CoIrSi2 (P2_1): adjusting biaxial strain in the (001) plane to reach a required volume per atom

Problem: determine the biaxial strain in the (001) plane that gives CoIrSi2 (P2_1) a volume per atom of 11.92 Å³ ± 0.02 Å³. Method: MACE-MPA-0+D3(BJ), as run in MACE. Calculations are available only at the following settings: 0, +1.2, +2.4 and +3.6 %.

We begin at 0 %, which yields 11.79 Å³.
So far the value is too low. It is known that stretching a crystal usually gives it more volume. The search therefore moves to +2.4 %, with the result 12.05 Å³.
A linear estimate gives about +1.2 %. The next run uses the nearest available setting, +1.2 %, and yields 11.91 Å³.
This meets the target of 11.92 Å³ within the tolerance. The search is complete.